The aim is to find, among 10 crystals that contain sulfur, one with a band gap of 1.920 eV, within 0.200 eV. Candidates are calculated one after another with PBE+D3 in VASP. The crystal structures were relaxed beforehand with r2SCAN.

The mean atomic mass is already known for every candidate:

| candidate | structure | mean atomic mass (u) |
|---|---|---|
| Cd3TeSeS | Cm | 96 |
| MgCdS2 | P3m1 | 50 |
| Cd3SeS2 | Cm | 80 |
| KAgSb2S4 | C2 | 65 |
| Cd6Te3Se2S | Cm | 104 |
| Li4SeSO8 | P-1 | 19 |
| ZnCd2Se2S | I-4m2 | 80 |
| Li2SO4 | P2_1/c | 16 |
| MgCdHg3S5 | Imm2 | 90 |
| Cd6TeSe2S3 | Cm | 88 |

Among crystals that contain sulfur, a higher mean atomic mass mostly goes with a smaller band gap, according to earlier results. The search uses this as a guide.

The first candidate is Cd6TeSe2S3. Its band gap comes out as 0.497 eV. Too low. The search moves to a lower mean atomic mass and takes KAgSb2S4 (65 u). Its result is 0.913 eV. The result is below the target. A crystal with a lower mean atomic mass is next, MgCdS2 at 50 u, and it gives 1.986 eV. This crystal is the one that was looked for, and the search ends after three runs.